The task is to find the uniaxial strain along z at which MgTe (zinc blende) has a volume per atom of 33.07 Å³, within 0.06 Å³, using LDA in the unnamed plane-wave code. Calculations are available only at the following settings: -3, -2.5, -2, -1.5, -1, -0.5, 0, +0.5, +1, +1.5, +2, +2.5 and +3 %.

A first run is made at 0 %. It gives 32.28 Å³. The value so far is too low. Since stretching a crystal usually gives it more volume, the next run uses +1 %, which gives 32.60 Å³. A linear estimate from the last two runs points to about +2.47 %. The closest setting available is +2.5 %, which gives 33.09 Å³. The value falls inside the tolerance around the target, 33.07 Å³, and the search ends.